**Searching crystals of four elements for one with a wanted elastic constant C12**

The question was which of 14 crystals of four elements comes to an elastic constant C12 of 62 GPa, within 4 GPa. I calculated the elastic constant C12 one candidate at a time with SevenNet-0 in SevenNet 0.13.0.

From earlier calculations, the mean nearest-neighbour distance of each candidate is already known, as the table below shows.

\begin{tabular}{lr}
\hline
candidate & mean nearest-neighbour distance (Å) \\
\hline
Mg2HgTe2Se (P3m1) & 2.7575 \\
Zn2Cd2TeSe3 (P3m1) & 2.5805 \\
PdPtSbI (P3m1) & 2.7732 \\
Ba2TaSbO6 (P4/mmm) & 2.2460 \\
Ba3Y2O5F2 (I4/mmm) & 2.4233 \\
LaYCr2O6 (P4/mmm) & 2.0966 \\
Ba3Cu3SiGe2 (R32) & 2.7998 \\
MnFeCo3Ni3 (R-3m) & 2.5020 \\
SrCaCo2O4 (I4/mmm) & 2.1291 \\
CaLi4CdSn2 (R-3m) & 2.8394 \\
AlIn3C2O2 (P3m1) & 2.1104 \\
InAgIr4O8 (F-43m) & 2.1005 \\
LaYTi2Se6 (Fm-3m) & 2.6717 \\
Sc2GaInS6 (R3) & 2.5165 \\
\hline
\end{tabular}

Among crystals of four elements, a larger mean nearest-neighbour distance has mostly gone with a lower elastic constant C12 in earlier results, which helped decide which candidate to try.

1. For InAgIr4O8, the first one I calculated, the result was 109 GPa.
2. This was too high, which called for a larger mean nearest-neighbour distance. I chose Ba3Y2O5F2 at 2.4233 Å, and the result was 70 GPa.
3. A linear estimate from the last two results gives a mean nearest-neighbour distance of roughly 2.4895 Å, so I took MnFeCo3Ni3, the nearest of those left at 2.5020 Å, and got 107 GPa.
4. Against expectation, the value for MnFeCo3Ni3 drifted away from the target, a sign that the mean nearest-neighbour distance is not all that matters. I went on searching. Being too high, the result pointed to a crystal with a larger mean nearest-neighbour distance. That was Ba3Cu3SiGe2, at 2.7998 Å, with a result of 30 GPa.
5. A straight line through the last two results puts the target at a mean nearest-neighbour distance of about 2.6760 Å. Of the crystals left, LaYTi2Se6 comes nearest, at 2.6717 Å, and it gave 19 GPa.
6. The rule of thumb failed for LaYTi2Se6, whose result lay further from the target, so the mean nearest-neighbour distance alone does not settle it. The search continued from that point. Being too low, the result pointed to a crystal with a smaller mean nearest-neighbour distance. That was Sc2GaInS6, at 2.5165 Å, with a result of 65 GPa.

This is therefore the crystal the search was meant to find, reached after six runs.